To find where the band gap of Cs2Sn2Br3Cl3 (Pmm2) comes to 1.312 eV, within 0.030 eV, we vary the biaxial strain in the (001) plane and calculate each setting with r2SCAN in the unnamed code. We can compute the crystal only at -2.4, -1.2, 0, +1.2 and +2.4 %.

A first calculation at 0 % yields 1.140 eV.
That is too low, and one run does not show which way to go, so we try +1.2 %. It gives 1.221 eV.
A linear estimate places the target around +2.5 %. We take the nearest setting, +2.4 %, and obtain 1.319 eV.
That meets the target of 1.312 eV within the tolerance, so no further runs are needed.